The question is at which pressure the lattice parameter c of GaB5P3N3 (Amm2) reaches 5.1798 Å, within 0.0006 Å. I answered it with PBE+D3(BJ) calculations in VASP. I can only run it at 0, 0.5, 1 and 1.5 GPa.

Starting at 0 GPa, I got 5.1921 Å. The current value is too high. The relevant fact here is that pressure usually shortens the lattice parameters. Following it, the next setting is 0.5 GPa. That run gives 5.1876 Å.

The linear estimate from the last two runs is about 1.37 GPa. I used 1.5 GPa, the closest setting, and got 5.1798 Å. That result meets the target within the tolerance. No further runs are needed.